This section seeks the strain along [0001] under uniaxial stress that brings the minimum direct gap of GaCuO2 (P6_3/mmc) to 4.76 eV within 0.02 eV, using a series of r2SCAN0 calculations in VASP 6.6.1. The geometries were not optimised in this step, having previously been relaxed with PBEsol. The set of settings at which calculations were possible is limited to -1, 0, +1 and +2 %.

The first calculation, at 0 %, gives 4.84 eV. As the value is too high and the direction of change is not yet known, a further calculation is performed at +1 %. It gives 4.82 eV. The change was in the right direction but insufficient. Continuing in the same direction, a calculation at +2 % gives 4.72 eV. The search ends without a suitable setting. Although 4.76 eV lies between the results for +1 % and +2 %, which are adjacent among the available settings, both fall outside the tolerance. Of these, +2 % comes closest, giving 4.72 eV, and a straight line between the two results would reach the target near +1.6 %.